At which share of K replaced by Na does the lattice parameter b of K2BaSnO4 (C2/m) reach 6.5840 Å, within 0.0200 Å? I answer this with MACE-MPA-0 calculations in MACE. Runs were possible only at 0, 25, 50, 75 and 100 %, so the answer is limited to these settings.

I start at 75 %, which gives 6.1639 Å.

The result lies below the target, but the direction is not yet clear from one run, so I try 100 %. That gives 5.9672 Å.

From a straight line through the last two points, the target should lie at about 22 %. The closest setting I can use is 25 %, and it gives 6.5453 Å.

The last step helped but not enough, so I go on to 0 %, which gives 6.6361 Å.

The closest result I obtained is 6.5453 Å, for 25 %. It is not within the tolerance of the target. The neighbouring settings 0 % and 25 % bracket 6.5840 Å, and a straight line between their results crosses it at about 14 %.